Which crystal fits? A target minimum direct gap among crystals that contain oxygen

We search 9 crystals that contain oxygen for a minimum direct gap of 0.98 eV, within 0.07 eV. Each candidate needs its own calculation. These use PBE in VASP 6.6.1.

We start from known values. The table shows the formation energy of each candidate, taken from earlier calculations.

```
candidate	structure	formation energy (eV/atom)
Y2O3	P-3m1	-3.5430
ScZnTlO4	R3m	-1.8582
Sr2HfSnO6	P4/m	-2.8105
Sc2TiGeO7	Cmc2_1	-2.7273
K3As5O9	P31m	-1.4446
ZnAl4CdO8	F-43m	-2.5182
Sc2SnPbO6	Pmn2_1	-2.3912
HfSnO4	R-3m	-2.4280
YScO3	P2/m	-3.4672
```

For crystals that contain oxygen, earlier results link two properties. A higher formation energy mostly comes with a smaller minimum direct gap. We pick candidates with this in mind.

The first calculation is for YScO3. It gives 3.99 eV.

The last result is too high. We therefore try ScZnTlO4, whose formation energy of -1.8582 eV/atom is higher. This gives 1.00 eV.

The tolerance is met. We have found the crystal we were looking for.